The aim is to find the share of Al replaced by Sb at which the distance to the site's neighbours of Al2Cu (I4/mcm) reaches 3.022 Å, within 0.005 Å. This is determined with PBEsol calculations in the unnamed code. Runs are available at 0, 3.12, 6.25 and 25 % and at no intermediate or further settings.

At 0 %, the first calculation gives 2.914 Å. The first run used a setting at one end of the available range, and the result was too low. Only settings on one side are therefore left, and 6.25 % was run next. It gave 3.000 Å. The last step went in the right direction but not far enough, so the next run is at 25 %. It gives 3.019 Å. This is sufficiently close to the target of 3.022 Å, so the search ends after three runs.